We look for a change in volume per atom of -0.97 %, within 0.09 %, among 9 point defects in crystals that contain titanium. One crystal is calculated at a time. The method is r2SCAN+D3(BJ), and the program is VASP 6.6.1. Each candidate has a known distance to the site's neighbours from previous calculations. The table shows these values.

| candidate | crystal structure | defect | mean distance to neighbours (Å) |
|---|---|---|---|
| TiMo3Te8 | Pm | 12.5% Bi | 2.91 |
| TiPtTe2Se2 | P-3m1 | Al-doped, cell of 24 atoms | 2.70 |
| HfTi4Se7S3 | P3m1 | 11.1% P | 2.42 |
| ZrTiSe4 | P2/m | 25% Bi | 3.00 |
| TiPdMoS6 | Cm | Sb-doped, cell of 27 atoms | 2.78 |
| ZrTiPt2Te8 | P2/m | 6.25% Bi | 2.77 |
| TiSeS | P-3m1 | Cl-doped, cell of 24 atoms | 2.55 |
| TiSnTe2S2 | P3m1 | Cl-doped, cell of 24 atoms | 2.82 |
| TiS2 | CdI2 type | Al-doped, cell of 27 atoms | 2.40 |

Candidates are chosen with one trend in mind. In earlier results for point defects in crystals that contain titanium, those with a larger distance to the site's neighbours mostly show a larger change in volume per atom.

For Cl-doped TiSnTe2S2, the first candidate, the change in volume per atom is 0.13 %. The last result is too high. A smaller distance to the site's neighbours should help, so Al-doped TiPtTe2Se2 (2.70 Å) is calculated. It gives 1.10 %. The result for Al-doped TiPtTe2Se2 moved away from the target, against the rule of thumb. So the distance to the site's neighbours is not all that counts. The search goes on. A smaller distance to the site's neighbours is sought because the last value is too high. The candidate HfTi4Se7S3 with 11.1% P (2.42 Å) is taken and gives -1.00 %. This matches the target of -0.97 % within the tolerance. The search ends with this crystal.